For SiGe (wurtzite), the thickness of a hydrogen-capped film with (10-10) faces is varied until the electron affinity is within 0.009 eV of 3.346 eV. All runs use HSE06@PBE in GPAW 26.7.0. Crystal structures were relaxed with r2SCAN before these calculations. The permitted settings are 6.8, 10.1, 13.5 and 16.9 Å. No other values can be requested.

Run 1: 13.5 Å, result 3.308 eV. The value is below the target, and the direction of change is not yet known. A second run at 6.8 Å gives 3.165 eV.

The value moved away from the target, so the search turns to 16.9 Å. It gives 3.340 eV. That lies within the tolerance, so no further runs are made.